Finding the share of Si replaced by Sn that gives Si3Ge3N8 (P-6) a target density

Using PET-MAD-S 1.6 in UPET 0.3.1, we looked for the share of Si replaced by Sn at which the density of Si3Ge3N8 (P-6) equals 5.7 g/cm³ to within 0.1 g/cm³. Runs are only possible at the following settings: 0, 33.3, 66.7 and 100 %.

At 66.7 %, the first calculation yields 5.3 g/cm³.

The value is too low, and one run cannot show which direction helps, so we add a run at 100 %, giving 5.7 g/cm³.

The result is within the tolerance, which completes the search after two runs.